I looked for the pressure at which Zr3VO8 (Pm-3m) has a density of 5.86 g/cm³, allowing 0.02 g/cm³ either way, and used MACE-MPA-0 in MACE for every run. Runs can be done at 0, 2, 4 and 8 GPa and at no other setting.

I began with a run at 0 GPa and got 5.71 g/cm³. At this point the result was too low. It is known that pressure raises the density, and that told me which side to search on. The next setting was 4 GPa, with a result of 5.80 g/cm³.

A linear estimate from the last two runs points to about 6.7 GPa. I used 8 GPa, the closest available setting, and it gave 5.90 g/cm³. No setting met the tolerance. The target of 5.86 g/cm³ lies between the results for 4 GPa and 8 GPa, which are neighbouring settings, but neither result is close enough. The closer of the two is 8 GPa, at 5.90 g/cm³. A straight line between the two results reaches the target at about 6.4 GPa.